# Finding the share of Ti replaced by Zr at which TiN (rock salt) reaches a target longitudinal speed of sound

The share of Ti replaced by Zr is sought at which the longitudinal speed of sound of TiN (rock salt) reaches 8.79 km/s, within 0.10 km/s. This is answered by calculations with PBEsol in VASP. The runs are limited to 0, 25, 50, 75 and 100 %.

At 0 %, a first value of 10.19 km/s is obtained.

Too high a value was returned by the first run. That run had been made at an extreme setting. For this reason the remaining candidates all lie on one side, and 50 % is taken next. The result is 8.85 km/s. At 50 %, 8.85 km/s is obtained. This meets the target of 8.79 km/s. In all, two runs were made.